For GeSn2C (P-4m2) we search for the pressure that gives a maximum zone-centre phonon frequency without LO shift of 496.98 cm⁻¹ within 2.00 cm⁻¹. Each run is a PBEsol calculation in SIESTA. Calculations can be done at 0, 2, 4 and 6 GPa, and at no other setting.

At 0 GPa the result is 469.69 cm⁻¹. The first run sat at one end of the available range and came out too low, so only settings on one side remain. The next run uses 2 GPa and gives 484.48 cm⁻¹. A linear estimate from the last two runs points to about 3.7 GPa. We run at the closest available setting, 4 GPa, and get 497.93 cm⁻¹. This is within the tolerance, and the search is complete after three runs.